Among 9 crystals of space group Pna2_1, you look for a band gap of 6.17 eV, with a tolerance of 0.20 eV. The calculations run one by one in GPAW 26.7.0 with r2SCAN. For each candidate you already know the mean atomic mass, as listed here.

| candidate | mean atomic mass (u) |
|---|---|
| WMoC | 97.27 |
| LiInSe2 | 69.93 |
| LiAlSe2 | 47.97 |
| LiGaSe2 | 58.65 |
| MgZnO2 | 30.42 |
| TiWC | 81.24 |
| MgSiN2 | 20.10 |
| Al2O3 | 20.39 |
| MgCl2 | 31.74 |

We pick candidates with a simple rule that holds for crystals of space group Pna2_1: a higher mean atomic mass usually comes with a smaller band gap.

1. The search begins with WMoC. The calculation yields a band gap of 0.00 eV.
2. That is too low, so the next candidate has a lower mean atomic mass: Al2O3, with 20.39 u. It gives 6.08 eV.

That matches the target of 6.17 eV, and the search ends after two runs.